We look for the share of Te replaced by Se that brings the formation energy of CdSn2Pb3Te6 (Cmmm) to -0.34 eV/atom, allowing a deviation of 0.01 eV/atom. The runs are PBEsol calculations carried out in Quantum ESPRESSO. Calculations are available only at 0, 33.3, 50, 83.3 and 100 %, so the answer has to be chosen from among these settings.

The search opens with a run at 0 %, which gives -0.32 eV/atom.
We started at one end of the available settings, and the value there is too high. Only the settings on the opposite side can help, so the next run uses 33.3 % and yields -0.34 eV/atom.
This is within the tolerance, so the search ends here after two runs.